Which of 14 crystals of space group I4_1/a has a refractive index of 2.55, within 0.02? The refractive index is calculated with PBEsol in the unnamed plane-wave code, one candidate at a time. The candidates and their minimum direct gaps, as obtained in earlier calculations:

| candidate | minimum direct gap (eV) |
|---|---|
| Li4PH | 1.6 |
| MgMoO4 | 2.4 |
| ScNbO4 | 3.6 |
| HfGeO4 | 4.3 |
| ScVO4 | 2.4 |
| BaWS4 | 1.5 |
| HfTiO4 | 3.4 |
| YVO4 | 2.8 |
| Li4AsH | 1.4 |
| LuSbO4 | 2.3 |
| ThGeO4 | 4.1 |
| Li4HN | 2.3 |
| NbBiO4 | 3.0 |
| LuNbO4 | 3.8 |

Among crystals of space group I4_1/a, a larger minimum direct gap has mostly gone with a lower refractive index in earlier results, and the search uses this. The first candidate is ScNbO4, with a refractive index of 2.39. The value falls short of the target, so the next candidate has a smaller minimum direct gap. NbBiO4, at 3.0 eV, gives 2.54. It meets the target 2.55, and the search ends with this crystal.